Searching crystals of space group Amm2 for a target volume per atom

Which of 11 crystals of space group Amm2 has a volume per atom of 13.79 Å³, within 0.50 Å³? We calculate the volume per atom with PBE in VASP, one candidate at a time. For every candidate, the mean atomic mass is known in advance:

```
candidate   mean atomic mass (u)
LuFeC2                     63.71
ZrSiSn2O6                  45.27
YbZrSi2                    80.11
Ga4SbAs2P                  72.68
TiPbSO2                    63.83
Zr2CrFe3                   67.00
Fe8Te6SeS                  82.71
Zn2Be                      46.59
Sc2Al3InN6                 30.81
Cr2NiAsC                   49.92
TiNiSi4                    36.48
```

In crystals of space group Amm2, a higher mean atomic mass usually comes with a larger volume per atom, according to earlier results. The search relies on this. The first calculation treats Ga4SbAs2P and yields 24.54 Å³. The value is too high. Next comes Sc2Al3InN6, with a lower mean atomic mass of 30.81 u, and it gives 10.43 Å³. From a straight line through the last two points, the target falls at a mean atomic mass of about 40.78 u. We take TiNiSi4 (36.48 u), the nearest one left, and get 13.53 Å³. This crystal is the one the search looks for, and the search ends after three runs.